Among 10 crystals of space group P2/m, we search for one with a volume per atom of 9.435 Å³ within 0.700 Å³, calculating each candidate separately with r2SCAN in VASP 6.6.1. Each candidate's mean atomic mass is known in advance and is given in the following table.

```
candidate	mean atomic mass (u)
Ti3NbO8	30
TiGe3O8	33
GaInCd4O6	61
MnGaTe2I	101
NbVMo2Se8	81
Sn3Pb5Se8	126
YScAlInN4	41
PdSnTe2S2	91
HfPtTe2Se2	131
Ti3Nb2Ru5	83
```

Earlier results for crystals of space group P2/m show that those with a higher mean atomic mass mostly have a larger volume per atom. This was used to guide the choice of the next candidate.

We start with MnGaTe2I, which gives a volume per atom of 31.642 Å³.

This is too high, so a crystal with a lower mean atomic mass is next: TiGe3O8, whose mean atomic mass is 33 u. It gives 9.631 Å³.

This is within the tolerance, and the search ended after two runs with this crystal.